### Which of the films that contain tin had the work function we wanted

The question was which of 12 films that contain tin had a work function of 4.110 eV, within 0.030 eV. We calculated the work function one candidate at a time, with PBEsol in GPAW. Earlier calculations had already given us the mean nearest-neighbour distance of all the candidates. They are listed here.

| candidate | crystal structure | film | mean nearest-neighbour distance (Å) |
|---|---|---|---|
| Ge3Sn3F2(10-10) | – | 11 Å, H-capped, F at the surface | 2.206 |
| Cu2Au2SnSb(001) | – | 13 Å, Sb at the surface | 2.701 |
| Ag2PdSn(010) | P2_1/m | 9.4 Å | 2.759 |
| CuAu3Sn4(100) | C2/m | 16.2 Å | 2.672 |
| CuAu2Sn(10-10) | – | 8 Å, Cu at the surface | 2.601 |
| LiSn2As2(11-20) | R-3m | 8.0 Å | 2.664 |
| SnSb2(111) | – | 8 Å, Sb at the surface | 3.300 |
| AgSnPb(110) | Fmmm | 4.9 Å | 2.879 |
| Cu2AuSn(10-10) | – | 7 Å, Au at the surface | 2.517 |
| Ti6HgSn3Pb2(110) | – | 7 Å, Pb at the surface | 2.844 |
| Ge2Sn3Pb(010) | Imm2 | 13.4 Å | 2.715 |
| AgAu2Sn(001) | Cmcm | 7.4 Å | 2.867 |

We relied on a trend from earlier results for films that contain tin: a larger mean nearest-neighbour distance mostly came with a smaller work function. First up was Ge2Sn3Pb(010). Its work function was 4.404 eV. That was too high, so the next crystal had a larger mean nearest-neighbour distance. It was Ti6HgSn3Pb2(110), with 2.844 Å, and it gave 4.091 eV. That result met the target, and we were done after two runs.